**Searching crystals of the NiAs type for a given maximum zone-centre phonon frequency without LO shift**

We want to find, among 10 crystals of the NiAs type, a crystal with a maximum zone-centre phonon frequency without LO shift of 653.4 cm⁻¹, allowing 5.0 cm⁻¹ either way. The maximum zone-centre phonon frequency without LO shift is calculated one candidate after another with PBE in the unnamed plane-wave code. The table below lists, for each candidate, the mean nearest-neighbour distance obtained in earlier calculations.

| candidate | mean nearest-neighbour distance (Å) |
|---|---|
| NiAs | 2.455 |
| CuBi | 2.728 |
| TaN | 2.217 |
| NiP | 2.336 |
| AuSn | 2.872 |
| NiS | 2.378 |
| FeSe | 2.569 |
| NiSb | 2.607 |
| NiBi | 2.687 |
| MnSe | 2.675 |

For crystals of the NiAs type, earlier results indicate that mean nearest-neighbour distance and maximum zone-centre phonon frequency without LO shift mostly run against each other. A larger mean nearest-neighbour distance tends to mean a smaller value of maximum zone-centre phonon frequency without LO shift, and we let this steer the search. The first candidate is CuBi, and its maximum zone-centre phonon frequency without LO shift comes out as 185.1 cm⁻¹. This is too low, so we turn to a crystal with a smaller mean nearest-neighbour distance: TaN, whose mean nearest-neighbour distance is 2.217 Å. It gives 651.1 cm⁻¹. With this result the search ends, since the crystal matches the target of 653.4 cm⁻¹.